Runs with PET-OMat-S in UPET are used to find the biaxial strain in the (0001) plane at which ZnCdO2 (P3m1) reaches a minimum optical phonon frequency of 71.49 cm⁻¹. A deviation of up to 0.40 cm⁻¹ is accepted. The runs are limited to 0, +0.75, +1.5 and +2.25 %.

First run: at 0 %, the value is 69.59 cm⁻¹. The first run at an extreme setting gave a value that was too low. This leaves settings on one side only. We therefore try +1.5 %. The result is 75.45 cm⁻¹. A linear estimate from the last two runs points to about +0.49 %. We run at +0.75 %, the closest setting available. The result is 71.76 cm⁻¹. The result lies within the tolerance. No further runs are needed.